Calculations with UPET 0.3.1 at the PET-OMat-S level were carried out candidate by candidate to find which of 10 crystals that contain iron has a density of 11.023 g/cm³ within 0.200 g/cm³.

The following table lists the mean atomic mass, already known, for each of the candidates.

| candidate | structure | mean atomic mass (u) |
|---|---|---|
| ScFeBi2O6 | R3 | 61 |
| LiFePO4 | I-4 | 23 |
| FeCu | R-3m | 60 |
| FeCo8Se8 | Fm-3m | 68 |
| Fe4NiCu2Pt | Amm2 | 76 |
| MnFe4Co3Pt2 | Pm | 85 |
| CeFeCoGe2 | I-4m2 | 80 |
| Sr2ZrFeO6 | Fm-3m | 42 |
| Ga2Fe6C | P4/mmm | 54 |
| Mn2Fe2CoNi | P4mm | 57 |

Since earlier results for crystals that contain iron show that a higher mean atomic mass mostly goes with a higher density, the candidates are chosen with this in mind.

1. The first candidate is FeCo8Se8, with a calculated density of 6.995 g/cm³.
2. As the result is too low, MnFe4Co3Pt2 was taken next because of its higher mean atomic mass, 85 u, and it gives 11.082 g/cm³.

With 11.082 g/cm³, MnFe4Co3Pt2 meets the target of 11.023 g/cm³, after two runs.